We want the share of S replaced by O at which KS (P-62m) has a density of 2.41 g/cm³, give or take 0.03 g/cm³, and find it with PBE in VASP 6.6.1. We can run calculations at 0, 33.3, 66.7, 83.3 and 100 % and at no other settings.

The first run, at 83.3 %, gives 2.30 g/cm³. This is below the target. With only one point, the direction is not yet clear, so we try 33.3 % next, which gives 2.01 g/cm³. The result moved away from the target, so 100 %, in the opposite direction, is next. It yields 2.42 g/cm³. That is close enough to the target of 2.41 g/cm³, and the search stops after three runs. An interpolation between the runs puts exactly 2.41 g/cm³ at roughly 98.6 %.